## Strain along [1-100] under uniaxial stress required for a target band gap in CdZnS2 (P3m1)

At which strain along [1-100] under uniaxial stress does CdZnS2 (P3m1) have a band gap of 1.259 eV, within 0.008 eV? This is determined with PBEsol calculations in VASP 6.6.1. Calculations can be set up at -3.6, -2.4, -1.2 and 0 % and at no other settings.

Run 1 is at −2.4 %: 1.241 eV.

Below target, direction unknown. Next run at −1.2 %: 1.279 eV.

Look at −2.4 % and −1.2 %. No other setting lies between them. The target of 1.259 eV falls between their results. But both results miss the tolerance. So the search ends with −2.4 % as the closest, at 1.241 eV. Drawing a straight line between the two results gives about −1.8 %.